**Dependence of the strain normal to the plane of NiPtGe (Pm) on biaxial strain in the (010) plane**

The biaxial strain in the (010) plane at which NiPtGe (Pm) attains a strain normal to the plane of 2.28 %, within 0.30 %, is sought through calculations with PET-OMat-S in UPET 0.3.1. Results are available solely for -1.6, -0.8, +0.8 and +1.6 %.

A first calculation at +1.6 % yields -2.64 %. The value so far is too low. Since a crystal that is stretched in a plane usually gets thinner across it, the next run uses +0.8 %, which gives -1.30 %. By a straight line through the two latest runs, the target lies at about -1.34 %, so -1.6 % is next, giving 2.44 %. This meets the target within the tolerance and concludes the search.